Goal: a volume per atom of 8.57 Å³ (tolerance 0.03 Å³) for Al2O3 (R-3c), by adjusting the biaxial strain in the (0001) plane. Method: LDA in CP2K. The available settings are limited to -2, -1, 0, +1 and +2 %, and I have no runs at any other value.

At 0 %, the first result was 8.31 Å³. The last value was too low. Because stretching a crystal usually gives it more volume, I chose +1 % for the next run, and it gave 8.43 Å³. From a straight line through the last two runs I expected the target near +2.2 %. The run at +2 %, the nearest setting, gave 8.56 Å³. At +2 % I obtained 8.56 Å³, which meets the target. In total I needed three runs.